# Finding the biaxial strain in the (0001) plane that gives WMoS4 (R3m) the wanted mean nearest-neighbour distance

The task here is to find the biaxial strain in the (0001) plane at which WMoS4 (R3m) has a mean nearest-neighbour distance of 2.4166 Å, allowing 0.0010 Å either way. The calculations use PBE+D3(BJ) in VASP. The settings at which I am able to carry out runs are 0, +0.75, +1.5 and +2.25 %.

The first run, at 0 %, gives 2.4030 Å.
My result is too low at this point. Since stretching a crystal usually moves its atoms apart, the next setting should be +0.75 %. It gives 2.4081 Å.
Fitting a straight line through the two latest runs, I estimate +2.00 %. At +2.25 %, the closest setting available, the value is 2.4188 Å.
With the target caught between +0.75 % and +2.25 %, the next run is at +1.5 %, which gives 2.4133 Å.
Between the neighbouring settings +1.5 % and +2.25 % the result passes 2.4166 Å, but neither of them comes within the tolerance. Of the two, +2.25 % is closer, giving 2.4188 Å. If I draw a straight line between them, it meets the target at roughly +1.95 %.